Search among crystals that contain oxygen for a target band gap

Which of 15 crystals that contain oxygen has a band gap of 4.75 eV, within 0.20 eV? The band gap is calculated with r2SCAN in VASP 6.6.1, one candidate at a time.

From earlier calculations, the candidates have the following values of formation energy.

```
candidate           formation energy (eV/atom)
Ti2SnPb3O9 (P4mm)                        -2.24
LaScAl2O6 (P-3m1)                        -3.42
KZrTiBiO6 (Cm)                           -2.69
LaTa2AlO8 (C2)                           -3.23
YScO3 (I4/mcm)                           -3.70
BaSrCa2Sb2O (I4mm)                       -1.90
PbO2 (rutile)                            -1.00
BaSrScTaO6 (F-43m)                       -3.51
Co4Cu3PtO8 (R-3m)                        -1.09
NaLiTa2O6 (Amm2)                         -2.88
LuYO3 (R32)                              -3.87
SrLaTi2O6 (I-42m)                        -3.56
NiWPb2O6 (I4/m)                          -1.73
RuO2 (rutile)                            -1.22
SrCaZrTiO6 (F-43m)                       -3.49
```

Among crystals that contain oxygen, a higher formation energy has in earlier results mostly gone with a smaller band gap. The search makes use of this. First, KZrTiBiO6 is calculated, giving 3.37 eV. The result falls short of the target, so the search turns to a lower formation energy. With BaSrScTaO6, whose formation energy is -3.51 eV/atom, the value is 3.63 eV. Since the result is too low, LuYO3 is chosen next for its lower formation energy of -3.87 eV/atom. The result is 4.85 eV. This lies within the tolerance of the target, and the crystal is the one looked for. The search ends after three runs.